We search 15 nitrogen interstitials for a defect formation energy of −1.27 eV. The tolerance is 0.20 eV. Candidates are calculated one after the other with MACE-MPA-0 in MACE.

For each candidate, the maximum shift of a host atom is known from earlier calculations. The values are as follows.

| candidate | crystal structure | defect | max. shift of a host atom (Å) |
|---|---|---|---|
| Au | fcc | N interstitial, cell of 28 atoms | 0.24 |
| TaAl | P4/mmm | N interstitial, cell of 33 atoms | 0.11 |
| GaN | rock salt | N interstitial, cell of 33 atoms | 0.66 |
| Si3N4 | P31c | N interstitial, cell of 29 atoms | 0.97 |
| YPt2 | cubic Laves | N interstitial, cell of 25 atoms | 0.46 |
| Hf3Ge2 | P4/mbm | N interstitial, cell of 31 atoms | 0.22 |
| CuPt | R-3m | N interstitial, cell of 33 atoms | 0.13 |
| GaAlN2 | C222 | N interstitial, −1.5% biaxial strain in the (110) plane, cell of 33 atoms | 0.66 |
| ScN | rock salt | N interstitial, cell of 33 atoms | 0.60 |
| Cu | fcc | N interstitial, cell of 28 atoms | 0.11 |
| CrMo3N4 | P-3m1 | N interstitial, cell of 33 atoms | 0.42 |
| W3MoB8 | P3m1 | N interstitial, cell of 49 atoms | 0.32 |
| Fe | bcc | N interstitial, cell of 33 atoms | 0.31 |
| YTaCu2Si4 | P4mm | N interstitial, cell of 33 atoms | 0.35 |
| TaNbN2 | Imm2 | N interstitial, cell of 33 atoms | 0.65 |

Earlier results for nitrogen interstitials show that a larger maximum shift of a host atom mostly goes with a higher defect formation energy. This guides the choice.

For the N interstitial in Au, the first candidate, the defect formation energy is 3.61 eV. Since the value is too high, we try the N interstitial in TaAl. Its maximum shift of a host atom of 0.11 Å is smaller. The result is −1.37 eV. The N interstitial in TaAl gives −1.37 eV and so meets the target of −1.27 eV after two runs.